## Determination of the biaxial strain in the (100) plane that yields a prescribed volume per atom in Cd6TeSe5 (Cm)

Calculations with bond-order in LAMMPS 22 Jul 2025 are used to find the biaxial strain in the (100) plane for which Cd6TeSe5 (Cm) attains a volume per atom of 28.74 Å³, to within 0.05 Å³. The settings considered here are restricted to -1.6, -0.8, 0, +0.8 and +1.6 %.

The search is begun at 0 %, where 28.54 Å³ is found. It is known that stretching a crystal usually gives it more volume. With the current value too low, the calculation was therefore repeated at +1.6 %, which yielded 29.01 Å³.

From a straight line through the two most recent results, the target is expected at about +0.68 %. The run is made at +0.8 %, the nearest available setting, and gives 28.77 Å³. The target is thus reached within the tolerance, and the search was completed after three runs.